## Effect of pressure on the Fermi velocity of SnSbF (P-6m2)

Goal: find the pressure at which SnSbF (P-6m2) has a Fermi velocity of 7.4 ×10⁵ m/s, within 0.1 ×10⁵ m/s. We use PBE+D3(BJ) calculations in Quantum ESPRESSO. The data set covers 0, 2, 4 and 8 GPa and no other settings.

First run: at 0 GPa, 7.0 ×10⁵ m/s. At the end setting of the first run, the value was too low. So the search can only move one way. 4 GPa comes next, with a result of 7.4 ×10⁵ m/s. This is within the tolerance. The search ends here.